Matching a set volume per atom within crystals that contain palladium

Which of these 16 crystals that contain palladium has a volume per atom of 20.31 Å³, within 0.10 Å³? We find out by calculating one candidate after another with MEAM in LAMMPS.

The table lists the known mean atomic mass of each candidate.

```
candidate        mean atomic mass (u)
Co5Pd (P4/mmm)                  66.85
CoPd (Imma)                     82.68
Co2Pd (Immm)                    74.76
Ni2Pd (Immm)                    74.60
CoPd (Pmma)                     82.68
Ni6Pd (Immm)                    65.51
Ni4Pd (C2/m)                    68.24
Co6Pd (P-3m1)                   65.72
Ni3Pd4 (R-3m)                   85.97
NiPd (WC type)                  82.56
Co4Pd (Cmcm)                    68.43
Y3Pd4 (R-3)                     98.91
CoPd (P4/mmm)                   82.68
NiPd (P4/mmm)                   82.56
Ti3Pd5 (P4/mmm)                 84.46
AlPd8 (I4/mmm)                  97.59
```

Earlier results on crystals that contain palladium link the two properties. Where the mean atomic mass is higher, the volume per atom is mostly larger as well, and this guides which candidate to try. First candidate: Ni2Pd. Its volume per atom comes out at 12.42 Å³. Too low. So next a crystal with a higher mean atomic mass: Y3Pd4, whose mean atomic mass is 98.91 u. It gives 20.27 Å³. This is the crystal that was sought, with a value matching 20.31 Å³.